Using GFN1-xTB in tblite, we look for the pressure that gives Al4SbAsP2 (Pmm2) a lattice parameter a of 3.94 Å, within 0.01 Å. We are restricted to the settings 0, 2, 4 and 8 GPa, since these are the only ones for which calculations can be run.

A first calculation at 4 GPa yields 3.91 Å. The value so far is too low. Since pressure usually shortens the lattice parameters, the next setting lies on the side that corrects this, and it is 0 GPa. It gives 3.97 Å. By a linear estimate from the two latest runs the target lies at about 2.0 GPa, so the next run is made at 2 GPa, the nearest setting available. It gives 3.94 Å. This is close enough to the target, and no further run is needed.